Matching a set longitudinal speed of sound: survey of crystals that contain palladium

Which of 10 crystals that contain palladium has a longitudinal speed of sound of 4.85 km/s, within 0.06 km/s? Candidates are calculated one by one, using PBEsol in SIESTA. For each candidate, the volume per atom from previous calculations is tabulated below.

```
candidate,volume per atom (Å³)
PdTe (NiAs type),21.34
Pd3Bi2Te2 (R-3m),22.46
ZnPd3 (Cmmm),14.16
NiPd3 (Cu3Au type),13.62
AuPd3 (Cu3Au type),15.12
Pd3Pt (Cu3Au type),14.54
BaLiPdH3 (P6_3/mmc),14.20
Cd3Pd (Cu3Au type),18.12
CuPd3 (Pmmm),13.86
Li2AlPd (F-43m),13.95
```

Earlier results for crystals that contain palladium show that those with a larger volume per atom mostly have a lower longitudinal speed of sound. This guides the choice of candidates.

First candidate: Li2AlPd, giving a longitudinal speed of sound of 5.11 km/s.

Since the value is too high, the search moves to a larger volume per atom and takes AuPd3 (15.12 Å³), which yields 4.30 km/s.

From the last two results, a linear estimate puts the target at a volume per atom of roughly 14.33 Å³. Among those left, BaLiPdH3 is nearest with 14.20 Å³. It yielded 3.77 km/s.

Contrary to the rule of thumb, BaLiPdH3 took the value further from the target, which shows that more than the volume per atom is involved. Next comes ZnPd3, chosen for its smaller volume per atom of 14.16 Å³ because the last result was too low, and it yields 4.86 km/s.

The result lies within tolerance of the target of 4.85 km/s, so the search closes with this crystal.